For TiO (P-62m) I look for the share of Ti replaced by Zr at which the density comes to 5.1 g/cm³, within 0.1 g/cm³, using PBE calculations in VASP. Runs are possible at 0, 16.7, 50, 83.3 and 100 %, and at no other settings.

At 100 % I obtain 6.8 g/cm³. My first run used a setting at one end of the range, and the value came out too high. That leaves settings on one side only, so I try 83.3 % next, which gives 6.6 g/cm³.

The last step went the right way but not far enough, so I go on to 50 %. This gives 6.0 g/cm³. From a straight line through the two latest points I estimate about 0 %. So I run at 0 %, the nearest setting available, and find 5.1 g/cm³. The result lies within the tolerance of the target, so I am done after four runs.